**Finding a crystal with a given Young's modulus among crystals that contain sulfur**

Here the task was to find, among 8 crystals that contain sulfur, a crystal with a Young's modulus of 43.84 GPa (tolerance 0.60 GPa). We worked through them one by one with PET-OMat-S+D3(BJ) calculations in UPET 0.3.1. The table below gave the volume per atom for every candidate, taken from earlier calculations.

| candidate | structure | volume per atom (Å³) |
|---|---|---|
| GeSeS | P6_3mc | 21.15 |
| Cd4TeSeS2 | I-4 | 28.22 |
| Mg3HgSeS3 | Pm | 23.93 |
| Li2S | antifluorite | 14.32 |
| ZnCdAsPS6 | P1 | 21.22 |
| GaIn3TeSeS2 | P3m1 | 27.96 |
| Sb4Te5S | Pm | 30.53 |
| In2TeS | P3m1 | 30.48 |

Among crystals that contain sulfur, earlier results showed a larger volume per atom mostly going with a lower Young's modulus, and that guided which candidate we picked.

We started with GeSeS, which gave 53.17 GPa.

Since the result was above the target, we moved to a larger volume per atom and took Mg3HgSeS3 (23.93 Å³), which gave 43.65 GPa.

That matched 43.84 GPa, which made this the crystal we had been after.